# Search for a given ionisation energy among films with (001) faces that contain silicon

Among 13 films with (001) faces that contain silicon, one is sought whose ionisation energy equals 5.46 eV, to within 0.20 eV. Candidates are calculated one after another with HSE06@PBE, using GPAW. Prior to these calculations, the structures were relaxed with PBEsol.

Earlier calculations provide the band gap of each candidate, as listed in the following table.

| candidate | crystal structure | film | band gap (eV) |
|---|---|---|---|
| Si(001) | diamond | 9.5 Å, H-capped | 1.96 |
| Si3GeO8(001) | Immm | 9.1 Å | 4.09 |
| BaSiN2(001) | Cmce | 11.3 Å | 3.07 |
| Si5Se2O8(001) | – | 9 Å, Se at the surface | 3.53 |
| Si2GeN4(001) | P2_1/m | 13.6 Å | 4.45 |
| SiO2(001) | rutile | 8.0 Å | 4.56 |
| ZrSiO4(001) | I4_1/a | 10.5 Å | 6.27 |
| SiGe(001) | C2/m | 6.7 Å, H-capped | 2.20 |
| Hf3Si2O10(001) | – | 8 Å, Si at the surface | 5.31 |
| ZnSiO3(001) | C2/m | 11.0 Å | 4.80 |
| MgSiO3(001) | C2/c | 9.8 Å | 4.88 |
| Al2SiO5(001) | Cmcm | 13.6 Å | 6.85 |
| SrCaSi(001) | Pnma | 18.0 Å | 0.64 |

In films with (001) faces that contain silicon, a larger band gap has usually been associated with a higher ionisation energy. This observation, limited to films with (001) faces that contain silicon, guides the order in which candidates are examined.

Starting with SrCaSi(001), the calculated ionisation energy amounts to 2.66 eV.

This result is too low, so a crystal with a larger band gap is taken next: Si5Se2O8(001), whose band gap is 3.53 eV. It gives 7.19 eV.

A linear estimate based on the last two calculations gives a band gap of approximately 2.43 eV. The search continues with SiGe(001), whose band gap of 2.20 eV is the nearest available, and obtains 5.39 eV.

This crystal thus satisfies the condition of the search, which ends here.